ScN (rock salt): adjusting share of Sc replaced by Al to reach a wanted longitudinal speed of sound

To see at which share of Sc replaced by Al ScN (rock salt) attains a longitudinal speed of sound of 10.23 km/s, within 0.09 km/s, we run a sequence of calculations with PBEsol in VASP. We should keep in mind that runs can only be made at the following settings: 0, 25, 50, 75 and 100 %.

At 75 %, the starting point, the result is 11.05 km/s.

That is too high, and from one run we cannot tell which way to go. So we try 50 % as well, which gives 10.54 km/s.

The straight line through the two most recent results crosses the target close to 35 %. So we run at 25 %, the nearest setting, and get 10.20 km/s.

The result is close enough to the target of 10.23 km/s, and no further runs are needed.